### Adjusting biaxial strain in the (001) plane to reach a target mean nearest-neighbour distance in TiAg (P4/nmm)

This search looks for the biaxial strain in the (001) plane that brings the mean nearest-neighbour distance of TiAg (P4/nmm) to 2.8450 Å within 0.0020 Å. All runs use PBE in SIESTA. Runs are possible only at the following settings: -3, -2, -1 and 0 %.

At 0 %, the first result is 2.8616 Å. So far the result is too high. It is known that stretching a crystal usually moves its atoms apart. Following this, the search moves to −2 % and obtains 2.8293 Å. Using a straight line through the two latest results gives about −1.0 %, and the run at −1 %, the nearest setting, gives 2.8451 Å. With 2.8451 Å at −1 %, the target of 2.8450 Å is met after three runs.